For Sn (diamond), which thickness of a hydrogen-capped film with (110) faces gives a minimum direct gap of 0.9 eV? Within 0.1 eV is close enough. Calculations with PBEsol in SIESTA will tell. The available settings are 4.6, 6.9, 9.3 and 11.6 Å. No others can be run.

The first run is at 9.3 Å. It gives 0.5 eV. That is too low. A second point is needed to see the trend. At 4.6 Å the value is 1.6 eV. The results at 4.6 Å and 9.3 Å bracket the target. We try 6.9 Å, which lies between them, and get 0.9 eV. The result falls within the tolerance. No further runs are needed.